This search looks for the pressure at which GaAs (zinc blende) has a volume per atom of 22.184 Å³, within 0.100 Å³. Each run uses bond-order in LAMMPS. Runs are available only at 0, 2, 4 and 8 GPa.

Starting at 0 GPa, the calculation gives 22.714 Å³. So far the result is too high. Because pressure lowers the volume per atom, the search moved to 2 GPa. That run gave 22.145 Å³. This value lies close enough to the target of 22.184 Å³. The search is complete. The runs, interpolated, reach exactly 22.184 Å³ at about 1.86 GPa.